The goal is the strain along [100] under uniaxial stress at which Mg2SeS (P-4m2) has a mean nearest-neighbour distance of 2.483 Å, to within 0.001 Å. Runs use HSE06 in VASP 6.6.1. Runs are restricted to -3, -2, -1 and 0 %, and no other settings can be requested.

The search begins at 0 %, with a result of 2.490 Å. The value so far is too high. Since stretching a crystal usually moves its atoms apart, the next setting is -1 %, which gives 2.487 Å. A linear estimate from the last two points puts the target near -2.3 %. We run at -2 %, the closest setting, and get 2.483 Å. This is within tolerance: -2 % gives 2.483 Å against a target of 2.483 Å, after three runs.